Lattice parameter a of Si4Ge3Pb2C3 (P3m1) as a function of pressure

At which pressure does the lattice parameter a of Si4Ge3Pb2C3 (P3m1) reach 3.452 Å, within 0.001 Å? Calculations with optB88-vdW in CP2K 2026.2 answer this. Runs are possible only at 0, 0.5, 1 and 1.5 GPa.

First run: 0 GPa. Result: 3.476 Å. The value so far is too high. We know that pressure usually shortens the lattice parameters. So the next setting is 0.5 GPa. It gives 3.468 Å. The last two runs give a straight line. It reaches the target at about 1.50 GPa. We run at 1.5 GPa, the nearest setting, and get 3.452 Å. This meets the target 3.452 Å. No further runs are needed.